Here 9 crystals that contain oxygen are checked one at a time for a bulk modulus of 85.1 GPa, to within 3.0 GPa, using HSE06+D3(BJ) in the unnamed plane-wave code. We have the mean nearest-neighbour distance for all candidates from earlier calculations. They are listed here.

| candidate | structure | mean nearest-neighbour distance (Å) |
|---|---|---|
| V2O5 | P-1 | 1.645 |
| SeCO | R3m | 1.334 |
| AlGa2InO6 | Cm | 1.865 |
| TeCO | R3m | 1.407 |
| NiO2 | P6_3mc | 1.840 |
| Nb2O5 | C2/m | 1.840 |
| PH2C8OF3 | P-1 | 1.298 |
| CSO | R3m | 1.287 |
| PH13C16O2 | P-1 | 1.183 |

In earlier results for crystals that contain oxygen, the bulk modulus was mostly higher where the mean nearest-neighbour distance was larger. This helps decide which candidate to try. For V2O5, the first candidate, the calculation gives 67.8 GPa. The value falls short, so we pick NiO2, with a larger mean nearest-neighbour distance of 1.840 Å. Its result is 84.3 GPa. That matches 85.1 GPa within the tolerance, so this is our crystal.